Targeting a specified basal-plane Drude plasma energy in Ru (hcp) through control of pressure

At what pressure does Ru (hcp) attain a basal-plane Drude plasma energy of 8.739 eV, to within 0.010 eV? Calculations with PBEsol in GPAW 26.7.0 are used to answer this. Calculations are available only at the following settings: 0, 2.5, 5, 7.5 and 10 GPa.

Starting at 0 GPa, one obtains 8.569 eV. The first run lay at the limit of the available settings, and its value is too low. Of the settings left, 5 GPa is taken next. The result is 8.689 eV. A straight line through the last two results reaches the target at about 7.1 GPa. The nearest available setting, 7.5 GPa, gives 8.745 eV. This value satisfies the tolerance, and the search therefore ends.